To determine the biaxial strain in the (0001) plane that gives GaAlN2 (R3m) a volume per atom of 11.37 Å³ (within 0.03 Å³), I performed calculations with rev-vdW-DF2 in VASP. Calculations are available only at the following settings: -1.6, -0.8, 0, +0.8 and +1.6 %.

The first run, at 0 %, gives 11.07 Å³.

The value so far is too low. Since stretching a crystal usually gives it more volume, I move to +1.6 %, which gives 11.36 Å³.

This lies within the tolerance of the target, so I end the search here, after two runs.